Using the unnamed code with PBEsol, we go through 11 crystals of space group P3m1, one at a time, to find an effective hole mass of 0.61 mₑ within 0.05 mₑ.

Earlier work has given us the minimum direct gap for all candidates, shown in the following table.

<table>
<tr><th>candidate</th><th>minimum direct gap (eV)</th></tr>
<tr><td>Al2In4As5P</td><td>0.313</td></tr>
<tr><td>Al5InP6</td><td>1.627</td></tr>
<tr><td>YAl3In2N6</td><td>1.591</td></tr>
<tr><td>Si5SnC6</td><td>2.293</td></tr>
<tr><td>TiSi3O8</td><td>4.422</td></tr>
<tr><td>Sc4InBP6</td><td>0.423</td></tr>
<tr><td>CaZn5O6</td><td>0.829</td></tr>
<tr><td>AlGaBP3</td><td>1.067</td></tr>
<tr><td>Al2InSbP2</td><td>0.509</td></tr>
<tr><td>Zn2Pb2SeS3</td><td>1.185</td></tr>
<tr><td>ZrSiSn2O8</td><td>2.938</td></tr>
</table>

We let earlier results for crystals of space group P3m1 guide the choice. In those, the ones with a larger minimum direct gap mostly have a larger effective hole mass.

Our first calculation is for AlGaBP3, and it gives an effective hole mass of 0.27 mₑ.

Since the result is below the target, we pick a crystal with a larger minimum direct gap, namely YAl3In2N6 (1.591 eV). It gives 0.64 mₑ.

That meets the target of 0.61 mₑ, and this crystal is the one we were after.